Crystals with the Heusler structure: screening by maximum atomic spin moment

Among 8 crystals with the Heusler structure, the one with a maximum atomic spin moment of 3.5 μB, within 0.1 μB, is sought. Candidates are calculated one after another with RPBE, using GPAW 26.7.0. Structural relaxation preceded these calculations and was performed with PBE. The table below lists the density of states near the Fermi level of each candidate as obtained in earlier calculations.

```
candidate	DOS within 0.2 eV of the Fermi level (states/eV per atom)
Co2RuSi	1.02
MnGaNi2	0.69
Mn2CdHg	0.55
MnNi2Sn	0.64
CrCo2Si	0.54
VCo2Sn	0.89
VCo2Si	0.80
MnCo2Si	0.31
```

Among crystals with the Heusler structure, earlier calculations indicate that those with a higher density of states near the Fermi level generally have a smaller maximum atomic spin moment, and the selection was made on this basis.

1. The first candidate is Co2RuSi, with a calculated maximum atomic spin moment of 1.5 μB.
2. Since the result is too low, MnNi2Sn is chosen next for its lower density of states near the Fermi level of 0.64 states/eV per atom. Its calculated value is 3.5 μB.

This crystal is therefore the one sought.